The question is at which pressure the mean nearest-neighbour distance of B2AsN (P-4m2) comes to 1.7622 Å, within 0.0010 Å. It was answered by calculations with PBEsol using GPAW 26.7.0. The settings available for the runs are limited to 0, 3, 6 and 9 GPa.

A first run was made at 0 GPa and gave 1.7715 Å. Because pressure usually brings the atoms closer together, a value that is too high indicates on which side the next setting should lie. Accordingly, 6 GPa was tried, with a result of 1.7540 Å. A linear estimate from the last two runs places the target near 3.2 GPa. The run was made at 3 GPa, the closest setting available, and gave 1.7626 Å. This lies within the tolerance, and the search was ended after three runs.